Finding the pressure that gives CoNi2WO6 (R3) a chosen volume per atom

We want to know at which pressure the volume per atom of CoNi2WO6 (R3) comes to 10.00 Å³, allowing a deviation of 0.02 Å³. Calculations with PBE in VASP 6.6.1 give the answer. The runs can only be made at the following settings: 0, 2, 4, 6 and 8 GPa.

We start at 0 GPa. This gives 10.47 Å³. At this point the value is too high. It is known that pressure lowers the volume per atom, so the search moves to 2 GPa. The result there is 10.34 Å³. A straight line through the last two runs reaches the target at about 7.2 GPa. The nearest available setting is 8 GPa, which gives 10.00 Å³. That is close enough to 10.00 Å³, and no further runs are needed.